The aim here is to find the strain along [111] under uniaxial stress at which the volume per atom of GePb (zinc blende) reaches 31.467 Å³, within 0.030 Å³. This is done with calculations using LDA in VASP 6.6.1. Only a fixed set of settings is available for the runs, namely -1.6, -0.8, 0, +0.8 and +1.6 %.

The search starts at 0 %, where the result is 31.202 Å³.

The current result is too low. From physics it is known that stretching a crystal usually gives it more volume. Following this, the next run used +0.8 % and gave 31.342 Å³.

Drawing a straight line through the last two results puts the target at about +1.51 %. The closest available setting is +1.6 %, and there the value is 31.481 Å³.

This meets the target of 31.467 Å³ within the tolerance, and the search ends.

To make the steps easier to follow, every run described above is listed in the table below in the order it was made.

| strain (%) | volume per atom (Å³) |
|---|---|
| 0 | 31.202 |
| 0.8 | 31.342 |
| 1.6 | 31.481 |